Locating the biaxial strain in the (001) plane at which Li6AsClO5 (F-43m) attains a given minimum direct gap

This section reports on a search for the biaxial strain in the (001) plane at which Li6AsClO5 (F-43m) attains a minimum direct gap of 5.637 eV, with a tolerance of 0.008 eV. All runs use HSE06@PBE in GPAW. All calculations start from structures that had previously been relaxed with PBEsol. Runs are possible at 0, +0.75, +1.5 and +2.25 % and at no other settings.

The initial run was made at 0 % and produced 5.659 eV.

The first run used the setting at one end of the range, and its value came out too high. That leaves only the settings on one side, so +0.75 % is tried next. It gives 5.621 eV.

The search ends without a setting that satisfies the tolerance. The target of 5.637 eV falls between the results for the adjacent settings 0 % and +0.75 %, and both remain outside the tolerance. Of these, +0.75 % comes closest, giving 5.621 eV. A straight line between the two results would reach the target at about +0.43 %.